The biaxial strain in the (001) plane at which the density of ScIn3 (Cu3Au type) reaches 7.14 g/cm³, within 0.02 g/cm³, is sought here by calculations with PBEsol in Quantum ESPRESSO. The settings considered here are restricted to -2, -1, 0, +1 and +2 %.

A first calculation at 0 % gives 7.34 g/cm³.

It is known that stretching a crystal usually lowers its density. With the current value too high, the calculation was therefore repeated at +1 %, which yielded 7.24 g/cm³.

A linear estimate from the last two runs places the target near +2.0 %. The closest setting available is +2 %, and it yields 7.15 g/cm³.

This lies within the tolerance, and the search was concluded after three runs.